The question was at which biaxial strain in the (0001) plane the minimum direct gap of GaAlN2 (P3m1) reaches 3.89 eV, to within 0.01 eV. I've tried to answer it with G0W0@PBE calculations in VASP. The structures had already been relaxed with PBE before any of these calculations. I should mention that I'm limited to -2, -1, 0, +1 and +2 %, and runs at any other setting aren't possible.

The first run, at -1 %, gave 3.94 eV. Since the result is above the target and one run says nothing about the direction, I ran a second calculation at 0 %, which came to 3.89 eV. That falls within the tolerance, so no further runs were needed.